The aim of this search is to find the biaxial strain in the (0001) plane at which the mean nearest-neighbour distance of TaSi5C6 (P3m1) reaches 1.932 Å, within 0.001 Å. The question is answered with PBE calculations in GPAW. Only the settings 0, +1, +2 and +3 % are available for the runs.

At 0 %, the first run gives a value of 1.920 Å.

Stretching a crystal usually moves its atoms apart, as is known from physics. With the current value too low, this fixes the side on which the next setting lies, and +2 % was therefore run. Its result was 1.932 Å.

The value now agrees with the target of 1.932 Å within the tolerance, and the search is complete after two runs.